Matching a target Debye temperature within crystals that contain zinc

Among 14 crystals that contain zinc we look for a crystal whose Debye temperature is 242.53 K to within 5.00 K. Each candidate is calculated separately with PET-MAD-S 1.6, using UPET 0.3.1.

For all candidates the mean atomic mass is known in advance:

```
candidate      structure  mean atomic mass (u)
ZnCdCu4Ge2Te8         C2                   100
ZnPb3Te4            Cmmm                   150
Sc4Zn2CuIr          R-3m                    71
ZnCdSe2           Pmc2_1                    84
ScZnAu          P6_3/mmc                   102
Na6ZnGa2            R-3m                    38
ZrZn3              Fm-3m                    72
BaSrZn2N2F2       P2_1/m                    53
Mg3Zn5Te8           Pmm2                    89
ZnCd2N2           I4/mmm                    64
Zn8Te5Se2S            Pm                    84
TiZnBr6              R-3                    74
Mg2Zn4Se3S3         P3m1                    54
Zn4HgS5            I-4m2                    62
```

For crystals that contain zinc, earlier results suggest that a higher mean atomic mass usually comes with a lower Debye temperature, so the choice follows that trend.

For ZnCdCu4Ge2Te8, chosen first, the result is 208.04 K. Since the value falls short of the target, we turn to a crystal with a lower mean atomic mass, ZnCdSe2 (84 u). Its result is 222.57 K. The last two points, taken on a straight line, give about 62 u as the mean atomic mass for the target. The nearest remaining crystal is Zn4HgS5, at 62 u, and it yields 287.68 K. From a linear estimate, the target corresponds to a mean atomic mass of roughly 77 u. We therefore calculate TiZnBr6, whose mean atomic mass of 74 u is nearest to this, and obtain 200.30 K. Joining the last two results by a straight line gives a mean atomic mass of about 68 u for the target. Among those left, Sc4Zn2CuIr is closest, at 71 u, and it gives 333.43 K. The result is above the target. The next candidate should have a higher mean atomic mass, and ZrZn3 (mean atomic mass 72 u) gives 244.63 K. Its result lies within the tolerance, so this is the crystal that was looked for.